This section searches for the strain along [100] under uniaxial stress that brings the volume per atom of Zn3In2Si3N8 (Pm) to 11.56 Å³, within 0.01 Å³. All runs use PET-OMAD-S in UPET 0.3.1. The calculations are possible at -1.5, -1, -0.5 and 0 % and at no other setting.

The search starts at −1.5 %, where the result is 11.48 Å³. So far the result is too low. We know that stretching a crystal usually gives it more volume. This points to −0.5 %, which yields 11.53 Å³. We fit a straight line to the last two runs and find the target at roughly +0.10 %. Running at 0 %, the nearest available setting, gives 11.56 Å³. The run at 0 % gives 11.56 Å³ and so meets the target. In all, we make three runs.